# A search over the share of Li replaced by Na for a chosen band gap of LiNbO3 (R3c)

At which share of Li replaced by Na does the band gap of LiNbO3 (R3c) reach 3.52 eV, within 0.04 eV? We answer this with a series of PBE calculations in Quantum ESPRESSO. The calculations start from structures that had already been relaxed with PBEsol. Because the runs could be performed only at 0, 25, 50, 75 and 100 %, the search for the wanted value is restricted to these settings.

We begin at 100 %, which yields 2.73 eV. With the first run at a limit of the range and its value too low, the search could move in one direction only. It turned next to 75 %, and the result was 2.97 eV. A linear estimate from the last two runs points to about 18 %, so we run at 25 %, the closest available setting, and obtain 3.33 eV. Continuing in the same direction, a run at 0 % gives 3.52 eV, since the last step had not gone far enough. This lies within the tolerance, so the search ends here.